## A crystal with a target band gap from a set of crystals with the zinc-blende structure

We screen 8 crystals with the zinc-blende structure for a band gap of 1.57 eV, within 0.06 eV, calculating one candidate after another with PBE0 in PySCF 2.15.1. The calculations use structures relaxed with LDA.

The candidates, with their known mean atomic mass:

| candidate | mean atomic mass (u) |
|---|---|
| SiC | 20 |
| InSb | 118 |
| GaSb | 96 |
| GeC | 42 |
| AlSb | 74 |
| HfC | 95 |
| GaAs | 72 |
| CdSe | 96 |

In crystals with the zinc-blende structure, earlier results link a higher mean atomic mass mostly to a smaller band gap. This trend guides which candidate comes next.

The search begins with SiC, at 3.02 eV. Too high, so we move to a higher mean atomic mass: GaAs, with 72 u, gives 2.21 eV. A straight line through the last two points meets the target at a mean atomic mass of about 113 u, so InSb (118 u) is next. It gives 1.03 eV. The value is below the target. A candidate with a lower mean atomic mass, HfC at 95 u, gives 1.55 eV. This is within tolerance of the target, 1.57 eV, so this crystal is the one sought. The search took four runs.